In this exercise we ask at which strain along [110] under uniaxial stress the minimum direct gap of CdTe (zinc blende) reaches 1.136 eV, within 0.006 eV. We answer it with r2SCAN+D3(BJ) calculations in VASP 6.6.1. Keep in mind that results can be obtained for 0, +0.8, +1.6 and +2.4 % only, so those are the settings we can check.

Run one is at +0.8 % and yields 1.181 eV. That is too high. From one run we cannot tell which way to go, so we try 0 % next. It gives 1.211 eV. The direction was wrong, so the next setting is +2.4 %, on the other side. The result is 1.125 eV. The results at +0.8 % and +2.4 % lie on either side of the target. A run at +1.6 %, between them, gives 1.153 eV. Neither +1.6 % nor +2.4 % gives a result within the tolerance, although the target of 1.136 eV lies between them and they are neighbouring settings. The nearer one is +2.4 %, at 1.125 eV. If we join the two results with a straight line, the target is reached at about +2.09 %.